The search concerns 9 crystals of three elements. The aim is to find one with a maximum zone-centre phonon frequency without LO shift of 245.52 cm⁻¹ ± 5.00 cm⁻¹, calculating the candidates one at a time with PBE+D3(BJ) in VASP. The table lists the volume per atom of each candidate, taken from earlier calculations.

```
candidate  structure  volume per atom (Å³)
SiPBr           Ima2                  26.2
Sb2TeSe2         R3m                  27.9
ZrSnSe4         C2/m                  25.2
TiPbBr6           R3                  31.8
In2BiSb         P4mm                  28.5
SnSeS           C2/m                  24.1
InSbS3           R3m                  22.9
Mg2IBr3         P3m1                  28.1
SbSeBr          Pnma                  28.2
```

In earlier results for crystals of three elements, the volume per atom and the maximum zone-centre phonon frequency without LO shift mostly move in opposite directions: a larger volume per atom comes with a lower maximum zone-centre phonon frequency without LO shift. The search uses this.

The search starts with TiPbBr6, which gives 232.89 cm⁻¹.

The value lies below the target. Next comes SbSeBr, which has a smaller volume per atom, namely 28.2 Å³, and gives 213.18 cm⁻¹.

SbSeBr does not follow the expected trend, since its result lies further from the target. The volume per atom is not the only influence. The search is continued. Since the value is too low, the search moves to a smaller volume per atom. Sb2TeSe2, with 27.9 Å³, gives 190.78 cm⁻¹.

Contrary to the expected tendency, Sb2TeSe2 lies further from the target than before. The volume per atom alone does not decide the outcome, and the search goes on. A value below the target calls for a smaller volume per atom. The choice is ZrSnSe4, whose volume per atom is 25.2 Å³, and its result is 243.97 cm⁻¹.

The search is complete. This crystal is the one that was looked for.